Screening iodine vacancies for a chosen defect formation energy

The question in this part is which of 13 iodine vacancies has a defect formation energy of 3.455 eV, within 0.060 eV, where the defect formation energy is calculated for one candidate at a time with PBE in VASP.

The following table summarises the maximum shift of a host atom of each candidate as known from earlier calculations.

```
candidate,crystal structure,defect,max. shift of a host atom (Å)
Li2HgI4,P-42m,"I vacancy, cell of 27 atoms",0.75
Li4IN,R-3m,"I vacancy, cell of 23 atoms",0.09
Hg2AsI,R3m,"I vacancy, cell of 27 atoms",0.48
Tl3ICl2,P-6m2,"I vacancy, cell of 23 atoms",0.20
Li2ICl,R-3m,"I vacancy, cell of 27 atoms",0.40
CdHgAsI,R3m,"I vacancy, cell of 27 atoms",0.47
CsCu2I3,Cmcm,"I vacancy (4-fold site), cell of 23 atoms",0.50
RbI,rock salt,"I vacancy, cell of 31 atoms",0.01
CsMnI3,P6_3/mmc,"I vacancy, cell of 29 atoms",0.41
Ca3PI3,Pm-3m,"I vacancy, cell of 27 atoms",0.12
La2Ir2I,P6_3/mmc,"I vacancy, cell of 29 atoms",0.04
CuI,zinc blende,"I vacancy, cell of 31 atoms",2.39
CsI,CsCl type,"I vacancy, cell of 31 atoms",0.03
```

Earlier results for iodine vacancies show that those with a larger maximum shift of a host atom mostly have a lower defect formation energy, and this trend was used to guide the choice of candidates.

Starting with the I vacancy in Li2ICl, the defect formation energy comes out as 3.174 eV. The value is below the target, so the search moves to a candidate with a smaller maximum shift of a host atom. This is the I vacancy in Tl3ICl2, whose maximum shift of a host atom is 0.20 Å, and it gives 2.585 eV. This does not fit the rule of thumb, since the result for the I vacancy in Tl3ICl2 is further from the target, which means that more than the maximum shift of a host atom is involved, and the search continues. Since the result is too low, I chose a crystal with a smaller maximum shift of a host atom next, namely the I vacancy in RbI (0.01 Å), and it gives 3.619 eV. A linear estimate from the last two results places the target near a maximum shift of a host atom of 0.04 Å. Among the candidates left, the I vacancy in La2Ir2I is closest at 0.04 Å, and its result is 3.470 eV. As this falls within the allowed deviation from 3.455 eV, this crystal is the one that was sought, and the search stopped here.